**Search among crystals that contain gallium for a given band gap**

The task is to find, among 10 crystals that contain gallium, one whose band gap is 1.178 eV within 0.070 eV. Calculations use LDA (VWN) in FLEUR, one crystal at a time. Structural relaxation used a different method, PBEsol. The mean atomic mass of each candidate is already known:

\begin{tabular}{lr}
\hline
candidate & mean atomic mass (u) \\
\hline
AlGa2InP4 (Pm) & 50.64 \\
Sc2GaN3 (Immm) & 33.61 \\
GaIn2Sb2As (P3m1) & 102.97 \\
Ga3AlN4 (P3m1) & 36.52 \\
AlGa3H12 (R-3m) & 15.52 \\
GaIn (CsCl type) & 92.27 \\
MnGaSe2I (P2/m) & 81.90 \\
GaIn2SbAs2 (I-4m2) & 95.16 \\
GaInO3 (R3c) & 46.51 \\
GaFe3 (Cu3Au type) & 59.31 \\
\hline
\end{tabular}

Earlier results show a pattern for crystals that contain gallium. Those with a higher mean atomic mass mostly have a smaller band gap, which guides the next pick.

1. For GaIn, the first candidate, the result is 0.000 eV.
2. That is too low, so a crystal with a lower mean atomic mass is next: AlGa2InP4, at 50.64 u. It gives 1.159 eV.

This is the crystal that was sought, and the search ends.